# Finding the share of Na replaced by Li at which Na (bcc) attains a chosen density

The aim here is to find at which share of Na replaced by Li the density of Na (bcc) comes to 0.92 g/cm³, within 0.02 g/cm³. I answer this with WC calculations in SIESTA. Calculations can be carried out only at the following settings: 0, 37.5, 87.5 and 100 %.

I started the search at 87.5 %, which gave 0.66 g/cm³. The result is too low, but one point cannot show the direction of change, so I added a run at 0 %. This gave 1.05 g/cm³. The last two runs, joined by a straight line, point to about 29 %. At 37.5 %, the closest available setting, I obtained 0.92 g/cm³. This lies within the tolerance around the target of 0.92 g/cm³, so I ended the search after three runs.